The question is at which biaxial strain in the (0001) plane the in-plane stress of SiO2 (P3_221) reaches 1.43 GPa, within 0.20 GPa. Calculations with PBE in VASP answer it. The set of accessible settings is limited to -2, -1, +1 and +2 %.

The first run is made at −2 %. It gives −1.69 GPa. The last result was too low. It follows from physics that more stretching needs more tensile stress. The search accordingly proceeds to −1 %. The run gives −0.79 GPa. Drawing a straight line through the last two runs puts the target at about +1.5 %. The run is made at +1 %, as close as possible. It gives 0.79 GPa. The last two results define a straight line. It meets the target near +1.8 %. The next run is at +2 %, the nearest available setting, and gives 1.53 GPa. The tolerance is met. The search concludes with four runs in total.